## Matching a target band gap within a set of crystals that contain nitrogen

This section searches 13 crystals that contain nitrogen for a band gap of 1.94 eV within 0.10 eV. Each candidate is calculated in turn with PBE0@PBE in GPAW 26.7.0. The calculations start from crystal structures relaxed with PBE. The table below lists the known mean atomic mass of every candidate.

```
candidate,structure,mean atomic mass (u)
Mg2SiSnN4,C2,31
Al3Ga3P5N,Cm,38
ZrSi5N8,Pm,25
GaIn2N3,P-3m1,57
ZrSi5N8,R-3m,25
Ga2B3P2N3,Cm,28
AlIn2N3,I-4m2,50
YGaIn2N4,Cm,56
Si2GeN4,Pm,26
SiC5N8,I-4,14
ZrSi4GeN8,Pm,28
Al2GaInN4,I-4,37
HfAlN2F,P-6m2,50
```

Earlier results establish a rule that holds for crystals that contain nitrogen: as the mean atomic mass rises, the band gap mostly falls. This rule steers the search. We begin with ZrSi4GeN8, which gives 4.60 eV. This is too high, so we turn to a crystal with a higher mean atomic mass: YGaIn2N4, with 56 u, which gives 1.89 eV. The value lies within the tolerance, so this is the crystal in question and no further candidates need checking.